The transverse strain of Mo2TeSeS2 (P3m1) depends on the strain along [0001] under uniaxial stress. Using PBE+D3(BJ) in VASP, we search for the setting that brings it to −0.067 %, within 0.008 %. The setup permits calculations at -2, -1, +1 and +2 %, and no other values can be chosen.

The first run, at +2 %, gives −0.090 %. Because the current value is too low and a crystal that is stretched in one direction usually shrinks across it, the setting is moved accordingly. The run at −1 % gives 0.060 %. The runs at −1 % and +2 % fall on either side of the target, so we continue at +1 % and obtain −0.049 %. No available setting meets the tolerance. The target of −0.067 % falls between the results for the neighbouring settings +1 % and +2 %, and the closest result is that of +1 %, namely −0.049 %. Linear interpolation between the two places the target at about +1.4 %.